Finding the biaxial strain in the (0001) plane that gives Sc2Ge2Te5 (P-3m1) a prescribed density

For Sc2Ge2Te5 (P-3m1), the density depends on the biaxial strain in the (0001) plane. The aim is to find the setting that gives 5.50 g/cm³ within a tolerance of 0.01 g/cm³, and rev-vdW-DF2 calculations in Quantum ESPRESSO are used for this. Calculations can be carried out at the following settings only: -1, 0, +1 and +2 %.

The search is begun at 0 %, where 5.65 g/cm³ is found. The next setting is fixed by the observation that stretching a crystal usually lowers its density. As the present value is too high, the run is made at +2 %. It gives 5.50 g/cm³. The value of 5.50 g/cm³ at +2 % is close enough to 5.50 g/cm³, so no further runs are required.